For CoPt (WC type), the pressure giving a Fermi velocity of 4.620 ×10⁵ m/s within 0.009 ×10⁵ m/s is searched for, using LAK as implemented in VASP. The geometries used here had been obtained beforehand by relaxation with PBEsol. The settings considered here are restricted to 0, 2, 4, 6 and 8 GPa.

The first run, at 4 GPa, yields 4.529 ×10⁵ m/s.

This value is too low, and a single run does not show in which direction to proceed, so a second run is made at 8 GPa. It gives 4.614 ×10⁵ m/s.

The result is therefore sufficiently close to the target of 4.620 ×10⁵ m/s, and no further runs were needed.